Here the mean nearest-neighbour distance of TiCu (P4/nmm) should come out at 2.615 Å, within 0.002 Å. The unknown is the biaxial strain in the (100) plane. We search for it with GAM runs in VASP 6.6.1. The available settings are -2.4, -1.2, 0, +1.2 and +2.4 %. No others can be run.

We start at 0 %. The result is 2.630 Å.

The current value is too high. It is known that stretching a crystal usually moves its atoms apart. This points towards −2.4 %, which gives 2.616 Å. That is close enough to 2.615 Å. The search stops after two runs.